We look for a crystal with a band gap of 3.936 eV, give or take 0.100 eV, among 14 crystals that contain nitrogen. Each candidate is calculated in turn with PBEsol+D3(BJ) in GPAW. All structures used here were first relaxed with PBE+D3(BJ). Below are the candidates together with their known mean atomic mass.

| candidate | structure | mean atomic mass (u) |
|---|---|---|
| Al2As3P4N3 | P3m1 | 37.05 |
| GaB3PN3 | Pmm2 | 21.89 |
| CuBiNF | P3m1 | 76.38 |
| AlGa5N6 | P-6m2 | 38.30 |
| Ga4PN3 | Imm2 | 43.99 |
| AlB3N4 | Pmm2 | 14.43 |
| ZnGeN2 | P-6m2 | 41.51 |
| InB7N8 | Cmm2 | 18.91 |
| Al2B4As3N3 | P3m1 | 30.33 |
| InBiNF | P3m1 | 89.20 |
| AlB7N8 | Cmm2 | 13.42 |
| GaB3P2N2 | P3m1 | 24.01 |
| GaN | zinc blende | 41.87 |
| GaN | wurtzite | 41.87 |

In crystals that contain nitrogen, as earlier results show, the band gap mostly decreases as the mean atomic mass becomes higher. This served as our guide in the search. Our first candidate, GaN (zinc blende), gives a band gap of 1.744 eV. The last result falls short, so we go to AlB7N8, where the mean atomic mass is lower (13.42 u). The calculation gives 3.900 eV. Since this crystal meets the target, we stop here.